# Finding the strain along [001] under uniaxial stress that sets the maximum atomic spin moment of CaCoNiP2 (I-4m2)

We wish to know the strain along [001] under uniaxial stress at which the maximum atomic spin moment of CaCoNiP2 (I-4m2) comes to 0.64 μB, give or take 0.01 μB. Calculations with PBE, carried out in SIESTA, will settle the question. It should be borne in mind that the atomic positions and cell shapes come from a prior relaxation with PBEsol. Only the settings 0, +1.2, +2.4 and +3.6 % can be computed. Intermediate values are not available.

The first run, at 0 %, gives 0.58 μB. With the first run made at a limit of the range and its value too low, settings on only one side are left for consideration. +1.2 % is selected next. The result is 0.61 μB. From a linear estimate, about +2.4 % should hit the target. The closest available setting is +2.4 %, and its result is 0.64 μB. This meets the target of 0.64 μB within the tolerance, and the search ends after three runs.